At which share of Mg replaced by Zn does the density of MgF2 (P4_2/mnm) come to 3.158 g/cm³, within 0.090 g/cm³? Calculations with PBEsol in the unnamed plane-wave code answer this. Calculations can be carried out for 0, 25, 50, 75 and 100 % only, and at no other setting.

The first run, at 50 %, gives 4.058 g/cm³. With the value too high and no direction yet known, the next setting is 0 %. Result: 3.140 g/cm³. The result meets the target of 3.158 g/cm³ within tolerance. The search ends after two runs. Interpolated between runs, the value would be exactly 3.158 g/cm³ at roughly 1.0 %.